We look for the biaxial strain in the (11-20) plane at which MgZnO2 (R-3m) has a basal-plane lattice thermal conductivity at 300 K of 9.8 W/(m K), within 0.2 W/(m K), using PET-OMAD-S in UPET 0.3.1. Only the settings -1.5, -0.75, 0, +0.75 and +1.5 % are available for runs.

The search begins with a run at 0 %, which gives 10.6 W/(m K).

Too high so far, and with one point the direction is unknown. The run at -0.75 % gives 11.7 W/(m K).

From the last two runs, a linear estimate places the target at about +0.55 %. At +0.75 %, the nearest available setting, we obtain 9.7 W/(m K).

This result is close enough to 9.8 W/(m K), so we stop here.